A screen of films that contain indium for a given ionisation energy

Here we have 11 films that contain indium. We want one whose ionisation energy is 5.410 eV, give or take 0.030 eV. The runs use PBE in VASP 6.6.1, one candidate at a time.

Below is the band gap of each candidate, as found in earlier calculations.

| candidate | crystal structure | film | band gap (eV) |
|---|---|---|---|
| AlInO3(001) | C2/m | 17.6 Å | 0.956 |
| AlIn4As5(11-20) | R3m | 8.6 Å | 0.945 |
| InCuO2(11-20) | R-3m | 6.7 Å | 0.288 |
| Ga4InAs5(11-20) | R3m | 4.1 Å | 1.505 |
| InCuSe2(11-20) | R3m | 6.2 Å | 0.365 |
| CuInS2(11-20) | P6_3/mmc | 9.8 Å | 0.905 |
| AlGaInBSb4(010) | Cm | 8.5 Å | 0.783 |
| Al3In2N5(11-20) | – | 8 Å, In at the surface | 0.912 |
| GaInN2(11-20) | P3m1 | 10.2 Å | 0.684 |
| InAlSb2(11-20) | R3m | 4.5 Å | 1.210 |
| GaIn2Sb3(010) | Imm2 | 13.8 Å | 0.245 |

Earlier results hold a useful hint for films that contain indium. Those with a larger band gap tend to have a higher ionisation energy. So the band gap guides the search.

1. The first candidate is AlInO3(001). Its ionisation energy comes out as 6.283 eV.
2. The result is too high. A crystal with a smaller band gap should help. We choose InCuO2(11-20), at 0.288 eV, and get 4.765 eV.
3. The straight line through the last two results reaches the target at a band gap of about 0.572 eV, and GaInN2(11-20) (0.684 eV) is closest among those left. It gives 5.390 eV.

So this is the crystal we were looking for.